Using RPBE+D3 in GPAW 26.7.0, we look for the biaxial strain in the (001) plane at which the volume per atom of Be2Si (antifluorite) equals 12.10 Å³ to within 0.01 Å³. Keep in mind that calculations are available only at -1, -0.5, 0, +0.5 and +1 %, so the answer has to be one of these settings.

At 0 %, the first calculation yields 12.05 Å³.
So far the result is too low. Recall that stretching a crystal usually gives it more volume. Following that, we try +0.5 % next and obtain 12.10 Å³.
The target is met within the tolerance, and the search is complete.